Mean nearest-neighbour distance of MgCdSn2O6 (R3) as a function of biaxial strain in the (0001) plane

At which biaxial strain in the (0001) plane does the mean nearest-neighbour distance of MgCdSn2O6 (R3) reach 2.075 Å, within 0.001 Å? We answer this with SevenNet-0+D3(BJ) calculations in SevenNet 0.13.0. The calculations can be run at -1, -0.5, 0, +0.5 and +1 % and at no other settings.

A first run at 0 % yields 2.079 Å. So far the result is too high. It is known that stretching a crystal usually moves its atoms apart, so -1 % is the next setting to try. It gives 2.070 Å. The last two runs, joined by a straight line, point to about -0.44 %. The closest setting we can use is -0.5 %, giving 2.075 Å. With this result inside the tolerance, the search is complete.

Below is the full list of runs described above, in chronological order.

| strain (%) | mean nearest-neighbour distance (Å) |
|---|---|
| 0 | 2.079 |
| -1 | 2.070 |
| -0.5 | 2.075 |